### Which biaxial strain in the (001) plane gives GeSnO4 (Cmmm) the band gap we want

Here's the question. At what biaxial strain in the (001) plane does the band gap of GeSnO4 (Cmmm) reach 0.82 eV, within 0.01 eV? We answer it with PBEsol calculations in VASP. We can't pick any setting we like. We can run at -0.75, 0, +0.75 and +1.5 %, and only there.

Start with 0 %. It comes out at 0.93 eV.
That's too high. One run doesn't tell us which way to go. So we try −0.75 % next. It gives 1.01 eV.
A linear estimate from the last two runs says about +1.03 %. Closest available is +0.75 %. It gives 0.86 eV.
The straight line through the last two results reaches the target near +1.15 %. So next is +1.5 %, the closest we have. That gives 0.79 eV.
So the search ends without a match. The target is 0.82 eV. It sits between +0.75 % and +1.5 %. There is no setting between those two. The best we have is +1.5 %, which gives 0.79 eV. A linear estimate puts the target at about +1.18 %.